To locate the biaxial strain in the (001) plane giving a density of 6.682 g/cm³ (within 0.005 g/cm³) for WO3 (P-42_1m), a series of PBE calculations was run in GPAW. The grid of settings comprised -1.5, -0.75, 0, +0.75 and +1.5 % only.

The first run, at 0 %, gave 6.731 g/cm³. The result was too high. It is known that stretching a crystal usually lowers its density. The search therefore moved to +1.5 %, and this run gave 6.680 g/cm³. This agreed with the target of 6.682 g/cm³ within the tolerance, and no more runs were needed after two runs.